### Searching films that contain indium for a given electron affinity

I look for an electron affinity of 4.673 eV, within 0.030 eV, among 8 films that contain indium. The calculations are done with PBE+D3 in CP2K 2026.2, one crystal at a time. The table below lists the mean nearest-neighbour distance of every candidate, taken from earlier calculations.

```json
[
  {"candidate": "GaInAsN(11-20)", "crystal structure": "–", "film": "8 Å, As at the surface", "mean nearest-neighbour distance (Å)": 2.1019},
  {"candidate": "Ga2In2SbAsN2(11-20)", "crystal structure": "–", "film": "8 Å, Sb at the surface", "mean nearest-neighbour distance (Å)": 2.1225},
  {"candidate": "GaInSbP(11-20)", "crystal structure": "R3m", "film": "6.4 Å", "mean nearest-neighbour distance (Å)": 2.4938},
  {"candidate": "GaIn2Sb3(010)", "crystal structure": "Imm2", "film": "6.8 Å", "mean nearest-neighbour distance (Å)": 2.7799},
  {"candidate": "Ga2In2AsPN2(11-20)", "crystal structure": "–", "film": "8 Å, P at the surface", "mean nearest-neighbour distance (Å)": 2.0892},
  {"candidate": "In3Sb2As(010)", "crystal structure": "Imm2", "film": "13.8 Å", "mean nearest-neighbour distance (Å)": 2.7368},
  {"candidate": "InP(10-10)", "crystal structure": "wurtzite", "film": "3.6 Å", "mean nearest-neighbour distance (Å)": 2.5247},
  {"candidate": "InSb(11-20)", "crystal structure": "wurtzite", "film": "11.7 Å", "mean nearest-neighbour distance (Å)": 2.8453}
]
```

I rely on a pattern seen earlier for films that contain indium: those with a larger mean nearest-neighbour distance mostly show a smaller electron affinity. To begin, I calculate InSb(11-20) and obtain an electron affinity of 3.891 eV. Since the value lies below the target, I choose a crystal with a smaller mean nearest-neighbour distance. This is Ga2In2SbAsN2(11-20) (2.1225 Å), which gives 4.403 eV. The value falls short, so I look for a smaller mean nearest-neighbour distance and pick Ga2In2AsPN2(11-20), at 2.0892 Å. Its result is 4.653 eV. This is close enough to the target of 4.673 eV, so I stop here with this crystal after three runs.